The question is at which strain along [001] under uniaxial stress the volume per atom of WO3 (ReO3 type) comes to 13.65 Å³, within 0.02 Å³. It is settled by LDA calculations run in Quantum ESPRESSO 7.5. We can run at -1.6, -0.8, 0, +0.8 and +1.6 %, nothing in between.

Starting at 0 %: 13.57 Å³. Next run: +0.8 %, chosen because the value is too low and stretching a crystal usually gives it more volume. It gives 13.66 Å³.

Target reached within the tolerance after two runs, so no further runs are needed. By interpolation between the runs, the setting for exactly 13.65 Å³ is about +0.711 %.